# The degree of spin polarisation near the Fermi level of crystals that contain bismuth: looking for a match

Here we ask which of 12 crystals that contain bismuth comes within 3.0 % of a degree of spin polarisation near the Fermi level of 12.4 %. Calculations with PBE in Quantum ESPRESSO 7.5 are run for one candidate after another. For each candidate, the volume per atom is already known from earlier calculations. The values are collected in the following table.

| candidate | volume per atom (Å³) |
|---|---|
| BaSrCrBiSe6 (F-43m) | 29.125 |
| MnBiO3 (P4mm) | 12.589 |
| TiCuBi (P6_3/mmc) | 18.702 |
| NbCu2BiO6 (R-3) | 13.150 |
| SrFe2Bi2 (I4/mmm) | 24.647 |
| BaCo2Bi2O (P4/mmm) | 22.630 |
| Sc2RuBiO6 (R3) | 12.782 |
| CaFeCoBi2 (I-4m2) | 23.007 |
| VMnBi2 (P-3m1) | 23.134 |
| CsMn2Bi2 (I4/mmm) | 33.658 |
| Sr2RuBiO6 (P4/mmm) | 14.785 |
| BaMnPbBi (Imm2) | 33.025 |

Earlier results show that, for crystals that contain bismuth, the degree of spin polarisation near the Fermi level is mostly lower where the volume per atom is larger. This is the rule we use to pick candidates. The first candidate is BaSrCrBiSe6, and its degree of spin polarisation near the Fermi level comes out at 46.5 %. That is too high, so next we take a crystal with a larger volume per atom: CsMn2Bi2, whose volume per atom is 33.658 Å³. It gives 11.9 %. So this crystal is the one we were searching for, and we can stop here.